Which of 8 zinc-doped crystals has a substitution energy of 1.436 eV, within 0.100 eV? The substitution energy is calculated with PBEsol in VASP, one candidate at a time.

The distance to the site's neighbours of each candidate is known from earlier calculations:

```
candidate  crystal structure                      defect  mean distance to neighbours (Å)
Al3BAs2P2               P3m1  Zn-doped, cell of 32 atoms                            2.296
ScInCu2O4               P2/m  Zn-doped, cell of 32 atoms                            1.930
Nb3Sn                  Pm-3n  Zn-doped, cell of 32 atoms                            2.868
Li5Al4                 P-3m1  Zn-doped, cell of 36 atoms                            2.874
AlGaO3                   R3c  Zn-doped, cell of 40 atoms                            2.066
Ag5IO6                  R-3c  Zn-doped, cell of 24 atoms                            2.542
ScGa2InO6              P-3m1  Zn-doped, cell of 30 atoms                            1.981
GaIn2N3                 P3m1  Zn-doped, cell of 36 atoms                            2.103
```

Among zinc-doped crystals, a larger distance to the site's neighbours has mostly gone with a lower substitution energy in earlier results, and the search uses this. First run: Zn-doped ScGa2InO6, giving 2.857 eV. Too high, so next comes a crystal with a larger distance to the site's neighbours: Zn-doped Al3BAs2P2, at 2.296 Å. It gives -0.865 eV. From the last two results, a linear estimate puts the target near a distance to the site's neighbours of 2.101 Å. The next candidate is therefore Zn-doped GaIn2N3, with 2.103 Å. It gives 2.051 eV. After three runs, the search ends without a match. The results so far and the search rule place the wanted distance to the site's neighbours between 2.103 Å and 2.296 Å, but none of the untried candidates falls in that range. The closest result was that of Zn-doped GaIn2N3, at 2.051 eV.